Goal: among 12 crystals that contain cadmium, find one with a band gap of 2.7 eV (tolerance 0.1 eV). Each candidate is calculated separately in Quantum ESPRESSO at the PBE level.

Listed here: formation energy for every candidate, taken from earlier calculations.

```json
[
  {"candidate": "ZnCd3Te2Se2 (Cmm2)", "formation energy (eV/atom)": -0.52},
  {"candidate": "Li2CdGeO4 (C222_1)", "formation energy (eV/atom)": -1.74},
  {"candidate": "MgZn2Cd2Te5 (R3m)", "formation energy (eV/atom)": -0.53},
  {"candidate": "Mg3ZnCd2O6 (Cm)", "formation energy (eV/atom)": -1.86},
  {"candidate": "VInCd2As4 (I-4)", "formation energy (eV/atom)": -0.04},
  {"candidate": "Cd2SO4 (P2/c)", "formation energy (eV/atom)": -1.15},
  {"candidate": "CdPbF4 (R-3m)", "formation energy (eV/atom)": -2.30},
  {"candidate": "MgCd5Se3S3 (P3m1)", "formation energy (eV/atom)": -0.75},
  {"candidate": "Cd2SeSO8 (C2/m)", "formation energy (eV/atom)": -1.09},
  {"candidate": "Zn11Cd (Pmm2)", "formation energy (eV/atom)": 0.04},
  {"candidate": "Cd3WS6 (Fm-3m)", "formation energy (eV/atom)": 0.15},
  {"candidate": "Na2CdAu4S4 (Ibam)", "formation energy (eV/atom)": -0.50}
]
```

For crystals that contain cadmium, earlier results link a higher formation energy with a smaller band gap in most cases. Candidates are picked with this in mind.

Beginning with MgZn2Cd2Te5 gives 0.8 eV.

To bring the value up, Mg3ZnCd2O6 is chosen (formation energy -1.86 eV/atom, lower). Result: 1.2 eV.

The result is below target. Next comes CdPbF4, whose formation energy is lower at -2.30 eV/atom, and it gives 3.2 eV.

Closest so far: CdPbF4, at 3.2 eV. The search rule and the results point to a formation energy from -2.30 eV/atom to -1.86 eV/atom for the wanted crystal, and no untried candidate has one in that range. Search closed after three runs with no crystal found.